A wanted density for AlGaAu6H12 (R-3m): finding the right pressure

For AlGaAu6H12 (R-3m), a density of 8.114 g/cm³ is wanted, with a tolerance of 0.060 g/cm³. The pressure is changed from run to run, and the density is calculated each time with rev-vdW-DF2 in Quantum ESPRESSO. It should be kept in mind that runs are possible at 0, 1, 2 and 3 GPa and at no other settings.

At 0 GPa, the first run gives 7.603 g/cm³. The result obtained so far is too low. This can be corrected by using the fact that pressure raises the density. On that basis 1 GPa is chosen, giving 8.155 g/cm³. The difference from the target, 8.114 g/cm³, is now within the tolerance, so the search can be ended. When the results of the runs are interpolated, a setting of about 0.93 GPa is found for exactly 8.114 g/cm³.